TiMn4Al8 (I4/mmm): finding the shear strain between [110] and [001] that gives a chosen mean nearest-neighbour distance

The question is which shear strain between [110] and [001] gives TiMn4Al8 (I4/mmm) a mean nearest-neighbour distance of 2.5063 Å, to within 0.0020 Å. I answered it with PBE calculations in VASP 6.6.1. Runs are only available at 0, +2.25, +4.5 and +6.75 %.

First run at 0 %, result 2.5365 Å. The value from the first run, at the edge of the available settings, is too high. That leaves one direction only, and +2.25 % gives 2.5261 Å. A linear estimate from the last two runs points to about +6.5 %, so I ran the nearest setting, +6.75 %: 2.5057 Å. That is close enough, so the search stops after three runs.